The question to be answered is which of 13 crystals of space group R3m that contain oxygen has a density of 10.1 g/cm³, within 0.2 g/cm³. The density is calculated for one candidate at a time with HSE06 in the unnamed plane-wave code.

Below, each candidate is listed together with its known mean atomic mass.

| candidate | mean atomic mass (u) |
|---|---|
| HgO | 108.29 |
| ScSbO3 | 42.94 |
| ZnO | 40.69 |
| SnPbO3 | 74.78 |
| PbTiO3 | 60.61 |
| MgGaInO4 | 38.98 |
| CdO | 64.20 |
| LaSbO3 | 61.73 |
| KNbO3 | 36.00 |
| MgO | 20.15 |
| PbZrO3 | 69.28 |
| HfPbO3 | 86.74 |
| RbNbO3 | 45.27 |

Earlier results for crystals of space group R3m that contain oxygen show a tendency for a higher mean atomic mass to go with a higher density, and this tendency guides the search.

The first candidate is CdO, and its density is found to be 6.5 g/cm³.

As the result is too low, HgO is taken next, its mean atomic mass of 108.29 u being higher. The calculation gives 10.3 g/cm³.

Since the target of 10.1 g/cm³ is met within the tolerance, this crystal is taken as the answer.